## Screening crystals that contain rhodium for a target maximum atomic spin moment

Goal: a maximum atomic spin moment of 0.68 μB, within 0.10 μB, among 10 crystals that contain rhodium. Method LDA, program FLEUR MaX-R8.1, one crystal per run. Before the runs, all structures had been relaxed with PBEsol.

From earlier calculations, density of states near the Fermi level is already available for each candidate:

<table>
<tr><th>candidate</th><th>DOS within 0.2 eV of the Fermi level (states/eV per atom)</th></tr>
<tr><td>Ni2Rh (CdI2 type)</td><td>1.90</td></tr>
<tr><td>Co2Rh (CdI2 type)</td><td>1.48</td></tr>
<tr><td>CuRh (WC type)</td><td>1.45</td></tr>
<tr><td>AlFePtRh (Pmmm)</td><td>1.04</td></tr>
<tr><td>CoRhMo6 (Pm-3)</td><td>1.30</td></tr>
<tr><td>CeIn3Hg2Rh (P-4m2)</td><td>1.18</td></tr>
<tr><td>MnCoRhGe (F-43m)</td><td>0.40</td></tr>
<tr><td>FeCoPdRh (Pmmm)</td><td>1.18</td></tr>
<tr><td>NiPd2Rh (Pmm2)</td><td>1.92</td></tr>
<tr><td>Fe2CoRh (Cmmm)</td><td>1.12</td></tr>
</table>

Guide for the search: in earlier results for crystals that contain rhodium, maximum atomic spin moment mostly falls as density of states near the Fermi level rises, a higher density of states near the Fermi level going with a smaller maximum atomic spin moment.

Run 1, AlFePtRh: maximum atomic spin moment 2.88 μB.

Above target. The next candidate, Ni2Rh, has a higher density of states near the Fermi level of 1.90 states/eV per atom and returns 0.58 μB.

Accepted as the crystal looked for. Total: two runs.